### Matching a set maximum zone-centre phonon frequency without LO shift: survey of crystals that contain arsenic

The task is to find which of 13 crystals that contain arsenic has a maximum zone-centre phonon frequency without LO shift of 367 cm⁻¹, to within 5 cm⁻¹. The maximum zone-centre phonon frequency without LO shift is calculated for one candidate at a time with PBE in the unnamed plane-wave code.

Earlier calculations give the following values of mean nearest-neighbour distance for the candidates.

| candidate | structure | mean nearest-neighbour distance (Å) |
|---|---|---|
| NbAs2 | I4/mmm | 2.778 |
| Ge3As4 | P6_3/m | 2.506 |
| Ga5InAsP5 | P3m1 | 2.404 |
| AlIn2As3 | P3m1 | 2.573 |
| Ga4SbAs2P | Pmm2 | 2.465 |
| In6AsP5 | C222 | 2.589 |
| CoNiAs2 | P-3m1 | 2.419 |
| ZnCdAs4 | F222 | 2.530 |
| TiMnSbAs | P3m1 | 2.598 |
| MgGeAs2 | Pna2_1 | 2.498 |
| Mg4As2O9 | P-3c1 | 1.902 |
| GaAgAsCl | I2_12_12_1 | 2.465 |
| In4SbAsP2 | Pm | 2.630 |

Among crystals that contain arsenic, a larger mean nearest-neighbour distance has generally gone with a lower maximum zone-centre phonon frequency without LO shift in earlier results, and the search is steered accordingly.

First candidate: ZnCdAs4, giving a maximum zone-centre phonon frequency without LO shift of 245 cm⁻¹. The value falls short of the target. We therefore moved to CoNiAs2, whose mean nearest-neighbour distance is smaller at 2.419 Å, and obtained 286 cm⁻¹. Next comes Ga5InAsP5, chosen for its smaller mean nearest-neighbour distance of 2.404 Å because the last result was too low, and it yields 368 cm⁻¹. This is the crystal sought, and the search ends after three runs.